The problem is to find which of 9 crystals that contain zinc has a minimum direct gap of 1.2 eV, within 0.1 eV. The minimum direct gap is calculated with PBE in SIESTA 5.4.2, for one candidate at a time. The geometries were not optimized anew: they had been relaxed beforehand with PBEsol. The known values of the mean atomic mass for the candidates are given in the following table.

| candidate | mean atomic mass (u) |
|---|---|
| Ca3ZnF8 (Cmmm) | 28.13 |
| Zn2Al2CdO6 (R3m) | 35.74 |
| MgZn2CdS4 (Amm2) | 49.46 |
| Zn2In2CdO6 (R3m) | 51.71 |
| Zn3Ga2O6 (R3m) | 39.23 |
| Mg2ZnO3 (P-3m1) | 27.00 |
| ZnGa4CdO8 (F-43m) | 41.76 |
| Zn2Ga2CdO6 (R3m) | 43.51 |
| MgZnTl2H6 (Fm-3m) | 50.45 |

Among crystals that contain zinc, a higher mean atomic mass has mostly gone together with a smaller minimum direct gap in earlier results. We use this tendency to choose among the candidates. Starting with Mg2ZnO3, we obtain 3.3 eV. Too high a value calls for a higher mean atomic mass. The next candidate is Zn3Ga2O6, at 39.23 u, and it yields 1.2 eV. This meets the requirement, and the search is complete after two runs.